A hunt through crystals that contain carbon for a target maximum zone-centre phonon frequency without LO shift

The search is for one of 10 crystals that contain carbon with a maximum zone-centre phonon frequency without LO shift of 483.2 cm⁻¹, give or take 10.0 cm⁻¹. Each candidate is calculated in turn with SevenNet-0 in SevenNet. Earlier calculations already give the mean nearest-neighbour distance of each candidate, as listed below.

\begin{tabular}{lrr}
\hline
candidate & structure & mean nearest-neighbour distance (Å) \\
\hline
GdCN2F & Cmcm & 1.6647 \\
Nb3VC4 & Pm-3m & 2.2214 \\
ZrTaSiC & R3m & 2.3573 \\
NbVC & P2\_1/m & 2.0818 \\
Hf2TiCN2 & P-3m1 & 2.2297 \\
HfSiC2 & P6\_3mc & 1.9354 \\
Nb4CN2 & I4/mmm & 2.1885 \\
Si3SnC2 & P3m1 & 1.9858 \\
ZrSi2C3 & P3m1 & 1.9486 \\
Ti6TaVC4 & Cm & 2.0885 \\
\hline
\end{tabular}

Previous results give us a rule of thumb for crystals that contain carbon. When their mean nearest-neighbour distance is larger, their maximum zone-centre phonon frequency without LO shift is mostly lower, and this guides the choice.

Our first calculation, for NbVC, gives 605.4 cm⁻¹.

That is too high, so the next pick has a larger mean nearest-neighbour distance: Nb4CN2, at 2.1885 Å. It gives 567.3 cm⁻¹.

The result is above the target, so we turn to a crystal with a larger mean nearest-neighbour distance, namely Nb3VC4 (2.2214 Å), which gives 484.2 cm⁻¹.

This is the crystal we were looking for.